This entry seeks, among 16 crystals of space group R3m that contain phosphorus, one with a maximum zone-centre phonon frequency without LO shift of 310 cm⁻¹, within 10 cm⁻¹. The maximum zone-centre phonon frequency without LO shift is calculated for one candidate at a time with PBEsol in VASP.

Earlier calculations give the bulk modulus of each candidate, as listed below.

```
candidate    bulk modulus (GPa)
In5As2P3                  60.85
ZnInPS                    68.29
Ga4AsP3                   80.92
In5SbP4                   59.35
Ga5As2P3                  78.73
In5As4P                   57.54
Ga2In3As3P2               64.36
AlTlAsP                   62.84
Al5As2P3                  80.74
In7Sb2As4P                51.91
Al4As2PN                  87.45
AlCdPS                    73.97
AlIn3Sb3P                 49.41
Al7Sb2As4P                66.82
B5As2P3                  157.31
Al2In3As3P2               66.18
```

Earlier results for crystals of space group R3m that contain phosphorus show that those with a higher bulk modulus mostly have a higher maximum zone-centre phonon frequency without LO shift. This guides the choice among the candidates. For Al5As2P3, the first candidate, the calculation gives 452 cm⁻¹. Since the result exceeds the target, In7Sb2As4P follows, its bulk modulus being lower at 51.91 GPa. The result is 295 cm⁻¹. Joining the two latest results by a straight line points to a bulk modulus of roughly 54.66 GPa. In5As4P, with 57.54 GPa, is nearest among those left and yields 308 cm⁻¹. Here the crystal that was looked for is found, and no further candidates are needed.